At which thickness of a film with (11-20) faces does the band gap of HgCdTe2 (P3m1) come to 1.452 eV, within 0.050 eV? This is determined here by calculations with r2SCAN, carried out in VASP 6.6.1. Only the settings 4.6, 6.9, 9.2 and 11.5 Å were available for the runs.

The first run, at 11.5 Å, gives 1.232 eV.

The opening run sat at one end of the available settings, and the value it produced was too low. The remaining candidates all lie on one side, so 9.2 Å comes next. Its result is 1.462 eV. This meets the target of 1.452 eV within the tolerance, so the search stops after two runs.